Aim: among 11 crystals that contain tin, find one with a maximum zone-centre phonon frequency without LO shift of 427.13 cm⁻¹, within 20.00 cm⁻¹. Candidates are calculated one by one with SCAN in VASP 6.6.1. Values of mean nearest-neighbour distance for the candidates come from earlier calculations and are given below.

```
candidate         structure  mean nearest-neighbour distance (Å)
SnP               rock salt                                2.778
HfSnO3                 P4mm                                2.079
SiSn                  P-6m2                                2.479
Sn2TeS               P4/mmm                                3.050
Mg2Sn          antifluorite                                2.927
SiSn                   Pmma                                2.509
SnO2               P4_2/nmc                                2.022
Ba2ZrSnO6            P4/mmm                                2.243
SrSnO3     cubic perovskite                                2.198
BaSnO3     cubic perovskite                                2.235
GeSn               wurtzite                                2.650
```

In earlier results for crystals that contain tin, the maximum zone-centre phonon frequency without LO shift was mostly lower where the mean nearest-neighbour distance was larger. This rule, limited to crystals that contain tin, informs the selection.

For Ba2ZrSnO6, the first candidate, the maximum zone-centre phonon frequency without LO shift is 707.63 cm⁻¹.

Since the value is too high, GeSn is chosen for its larger mean nearest-neighbour distance of 2.650 Å. Its result is 237.02 cm⁻¹.

A straight line through the two latest results meets the target at a mean nearest-neighbour distance of about 2.486 Å. SiSn (P-6m2) (2.479 Å) is the nearest still untried, and it gives 454.47 cm⁻¹.

Joining the last two points with a straight line gives a mean nearest-neighbour distance near 2.500 Å. SiSn (Pmma), with 2.509 Å, is nearest among the rest and gives 417.28 cm⁻¹.

Having found the crystal that meets the target, the search stops after four runs.